# Pressure as a handle on the volume per atom of Ni3Pt (Cu3Au type)

The task is to find the pressure that brings the volume per atom of Ni3Pt (Cu3Au type) to 11.988 Å³, within 0.020 Å³, using PBE in VASP 6.6.1. The runs available to us cover 0, 2, 4 and 6 GPa, and nothing in between.

The first run, at 2 GPa, gives 12.084 Å³. With the value too high, and given that pressure lowers the volume per atom, the next setting to try is 4 GPa. It gives 11.975 Å³. That is within the tolerance, so we stop. An interpolation between the runs gives about 3.76 GPa as the setting for exactly 11.988 Å³.